For RuO2 (rutile), the volume per atom depends on the pressure. Runs with PBE in VASP 6.6.1 find the pressure that gives 10.65 Å³, within 0.01 Å³. Only the settings 0, 1.5, 3 and 6 GPa can be computed.

The first run, at 1.5 GPa, gives 10.58 Å³. Result so far: too low. From physics, pressure lowers the volume per atom. The search therefore continues with 0 GPa, which gives 10.65 Å³. This lies within the tolerance. The search is complete after two runs.